**Selecting by basal-plane phonon-limited resistivity at 300 K among crystals of two elements**

Among 11 crystals of two elements, I wanted to find one with a basal-plane phonon-limited resistivity at 300 K of 39 μΩ cm, allowing 2 μΩ cm. Rather than calculating all of them, I computed the basal-plane phonon-limited resistivity at 300 K with PBEsol in the unnamed plane-wave code for one candidate after another.

The table below gives the Drude plasma energy for each candidate, as obtained in earlier calculations.

```json
[
  {"candidate": "Al2Cu", "structure": "P-3m1", "Drude plasma energy (eV)": 7.559},
  {"candidate": "Al5Ag", "structure": "P4/mmm", "Drude plasma energy (eV)": 9.685},
  {"candidate": "ZnNi", "structure": "P4/mmm", "Drude plasma energy (eV)": 6.403},
  {"candidate": "Pd5Mo", "structure": "P-62m", "Drude plasma energy (eV)": 3.107},
  {"candidate": "BaSi2", "structure": "R-3m", "Drude plasma energy (eV)": 2.777},
  {"candidate": "Ta2Co", "structure": "I4/mcm", "Drude plasma energy (eV)": 3.735},
  {"candidate": "NbRe2", "structure": "I4/mmm", "Drude plasma energy (eV)": 8.033},
  {"candidate": "AlAg", "structure": "P3m1", "Drude plasma energy (eV)": 6.779},
  {"candidate": "NbMo2", "structure": "CdI2 type", "Drude plasma energy (eV)": 8.147},
  {"candidate": "Nb2W3", "structure": "I4/mmm", "Drude plasma energy (eV)": 7.306},
  {"candidate": "V2C", "structure": "CdI2 type", "Drude plasma energy (eV)": 2.476}
]
```

For crystals of two elements, previous results indicate that the basal-plane phonon-limited resistivity at 300 K is mostly lower when the Drude plasma energy is higher. This tells me which candidate to take next. The search starts with Al5Ag. Its basal-plane phonon-limited resistivity at 300 K is 4 μΩ cm. As the value is too low, I went on to AlAg, whose Drude plasma energy of 6.779 eV is lower. The calculation gives 9 μΩ cm. Since the value falls short of the target, the next candidate should have a lower Drude plasma energy. I chose Ta2Co (3.735 eV) and obtained 40 μΩ cm. That matches the target of 39 μΩ cm, and the search among the crystals is complete.